Goal: find the strain along [001] under uniaxial stress at which VCrO4 (Cmcm) has a volume per atom of 11.756 Å³, within 0.005 Å³. We use PBE calculations in Quantum ESPRESSO 7.5. The data set covers -1.5, -1, -0.5 and 0 % and no other settings.

The search begins at 0 %, with a result of 11.866 Å³. The value so far is too high. Since stretching a crystal usually gives it more volume, the next run uses -1 %. It gives 11.794 Å³. By a straight line through the last two points, the target lies at about -1.53 %. Nearest setting: -1.5 %. Result: 11.758 Å³. This is close enough to 11.756 Å³. The search is complete.